Tuning the density of Ti2W2Si3Ge (Pmm2) by biaxial strain in the (010) plane

I need the biaxial strain in the (010) plane at which Ti2W2Si3Ge (Pmm2) has a density of 8.63 g/cm³, with a tolerance of 0.02 g/cm³. To find it I ran revPBE calculations in SIESTA 5.4.2 at several settings. The settings open to me are -2, -1, 0, +1 and +2 %. Nothing in between can be run.

Starting point: 0 %, with a result of 8.42 g/cm³.

It is known that stretching a crystal usually lowers its density. The value I have is too low, so I stepped to −2 % on the appropriate side and obtained 8.64 g/cm³. That meets the target within tolerance. I ended the search after two runs.